## Which share of S replaced by Se gives CdS (rock salt) the density we want

The question is at which share of S replaced by Se the density of CdS (rock salt) reaches 5.730 g/cm³, within 0.050 g/cm³. I answer it with MACE-MPA-0 calculations in MACE. The available runs cover 0, 25, 50, 75 and 100 %, with nothing in between.

The first run, at 25 %, gives 6.010 g/cm³.

The value lies above the target. To find the direction, I add a run at 0 %, which gives 5.749 g/cm³. That is within the tolerance, and the search stops here.